**Finding the biaxial strain in the (0001) plane that sets the strain normal to the plane of Nb2Mo2Se7S (P3m1)**

At what biaxial strain in the (0001) plane does the strain normal to the plane of Nb2Mo2Se7S (P3m1) reach 0.39 %, to within 0.04 %? We answer this with calculations using PBE+D3(BJ) in VASP. We are restricted to the settings -1, -0.5, +0.5 and +1 %, since runs are possible at these and at no others.

We begin at -0.5 % and obtain 0.17 %. Our value is too low at this stage. Since a crystal that is stretched in a plane usually gets thinner across it, the next setting to try is -1 %, and it gives 0.39 %. This meets the target of 0.39 % within the tolerance, and the search ends after two runs.